I wanted to find which of 12 crystals of space group Cc has a band gap of 0.4 eV, within 0.1 eV, calculating the band gap for one candidate at a time with r2SCAN in VASP 6.6.1.

From earlier calculations I already have the formation energy for every candidate, as shown in the following table.

| candidate | formation energy (eV/atom) |
|---|---|
| Cu2SiS3 | -0.5644 |
| In3AsP2 | -0.3760 |
| GaIn3N4 | -0.2265 |
| AlGa2Sb3 | -0.2362 |
| Al3Sb2As | -0.3633 |
| SnSiO4 | -2.2281 |
| AlGaS3 | -1.0377 |
| AgHgBiS3 | -0.2684 |
| AlGaInAs3 | -0.4848 |
| CdSnAsP | -0.1839 |
| AgHgSbS3 | -0.2356 |
| AgHgAsS3 | -0.1964 |

Among crystals of space group Cc, earlier results indicate that a higher formation energy usually comes with a smaller band gap. This tells me which candidate to try. My first calculation was for AlGaS3. It gave 2.8 eV. Since the value exceeds the target, I took AgHgAsS3, whose formation energy is higher at -0.1964 eV/atom. The result was 1.5 eV. The result is above the target. Next came CdSnAsP, with a higher formation energy of -0.1839 eV/atom, which gave 0.3 eV. With this result inside the tolerance, I have found the crystal, after three runs.